The aim is to find the biaxial strain in the (0001) plane that brings the density of NbW2MoS8 (P3m1) to 6.612 g/cm³, within a tolerance of 0.020 g/cm³. The calculations are carried out with GFN1-xTB in tblite. Only the settings -1, 0, +1 and +2 % were available for the calculations.

Starting at -1 %, the calculation yielded 6.732 g/cm³.

It is known that stretching a crystal usually lowers its density. As the present value is too high, the search moved to 0 %, which gave 6.619 g/cm³.

This result falls within the accepted tolerance around the target of 6.612 g/cm³. No further setting was tested.